The aim is the share of Zr replaced by Ta at which ZrC (rock salt) has a volume per atom of 12.2 Å³ (tolerance 0.1 Å³). Runs were done with PET-OMAD-S in UPET 0.3.1. The setting can only take the values 0, 25, 50, 75 and 100 %.

Starting at 0 % gives 12.7 Å³.

Result of the first run is too high, and it was taken at the outermost setting. The search therefore continues on the only side left, with 50 %, giving 11.7 Å³.

Fitting a line through the last two results puts the target near 25 %. I ran the nearest setting, 25 %: 12.2 Å³.

That is within the tolerance of the target, so the search stops here after three runs.

All runs described above, in the order they were made:

| share replaced (%) | volume per atom (Å³) |
|---|---|
| 0 | 12.7 |
| 50 | 11.7 |
| 25 | 12.2 |